### Finding the pressure that gives MnFe6Co (Pmm2) its wanted density

The task: find the pressure that gives MnFe6Co (Pmm2) a density of 9.469 g/cm³, within 0.020 g/cm³. We use PBE in VASP. Only the settings 0, 4, 8, 12 and 16 GPa are available for a run, and the search stays within them.

The first run, at 0 GPa, gives 9.107 g/cm³. The current result is too low. Since pressure raises the density, the next run moves to 4 GPa, which gives 9.232 g/cm³.

From a straight line through the last two points, the target lies at about 11.6 GPa. The nearest setting, 12 GPa, gives 9.465 g/cm³. With this value inside the tolerance, no further run is needed.